### The formation energy of crystals that contain palladium: a targeted search

Among 10 crystals that contain palladium, a crystal is sought whose formation energy equals −0.137 eV/atom to within 0.020 eV/atom. Candidates are calculated one after the other with SevenNet-l3i5 in SevenNet 0.13.0.

The following table lists the volume per atom of the candidates, taken from earlier calculations.

```
candidate	structure	volume per atom (Å³)
PdIrRe6	P-6m2	14.94
Co2Pd2Si3Ge	Pm	13.76
Fe5CuPd2N2	I4/mmm	11.64
NdPdBi	half-Heusler	26.98
TiPd3	Cu3Au type	15.17
PdPtSi	P6_3/mmc	14.62
Mn3Ni7PdPt	Pmmm	12.16
Ni7PdPtRu3	Pmmm	12.51
NiPdSn2	Pmc2_1	18.46
Mg3Cu8Pd	P-4m2	13.96
```

Within crystals that contain palladium, earlier results show a lower formation energy mostly accompanying a larger volume per atom, which guides the selection.

For PdPtSi, the first candidate, the calculated formation energy is −0.455 eV/atom. This is too low, so a crystal with a smaller volume per atom is taken next: Fe5CuPd2N2, whose volume per atom is 11.64 Å³. It gives −0.143 eV/atom. This identifies the crystal sought, after two runs.